## Finding a crystal with a target elastic constant C44 among crystals of space group P-6m2 that contain arsenic

Among 12 crystals of space group P-6m2 that contain arsenic, I looked for one with an elastic constant C44 of 31.2 GPa (within 0.7 GPa), calculating candidates one by one with PBEsol in VASP 6.6.1.

From earlier calculations, the mean nearest-neighbour distance is already available for all candidates:

| candidate | mean nearest-neighbour distance (Å) |
|---|---|
| RbSn2AsBr2 | 3.1126 |
| Y2Be3As4 | 2.3249 |
| K2Be2SbAs | 2.7085 |
| BaCuAs | 2.7643 |
| Y4As2S3 | 2.7168 |
| LaYBe3As4 | 2.3491 |
| KSn2AsBr2 | 3.0694 |
| Ta2AsP | 2.5401 |
| RbSr2AsBr2 | 3.2143 |
| BaPdAs | 2.8030 |
| NaSr2AsI2 | 3.1696 |
| K2Be2AsP | 2.5779 |

Among crystals of space group P-6m2 that contain arsenic, a larger mean nearest-neighbour distance has generally gone together with a lower elastic constant C44 in earlier results. The selection here is guided accordingly.

1. The first candidate is KSn2AsBr2, with a calculated elastic constant C44 of 19.0 GPa.
2. Since the result is below the target, I chose a crystal with a smaller mean nearest-neighbour distance, namely BaPdAs (2.8030 Å), which gave 25.2 GPa.
3. A linear estimate from the last two results points to a mean nearest-neighbour distance near 2.5452 Å. The closest remaining candidate is Ta2AsP, at 2.5401 Å, which gives 204.4 GPa.
4. Draw a straight line through the last two points. It reaches the target at a mean nearest-neighbour distance of roughly 2.7942 Å. BaCuAs, at 2.7643 Å, is the closest match left. It gives 31.6 GPa.

That matches the target of 31.2 GPa, so this crystal is the one looked for.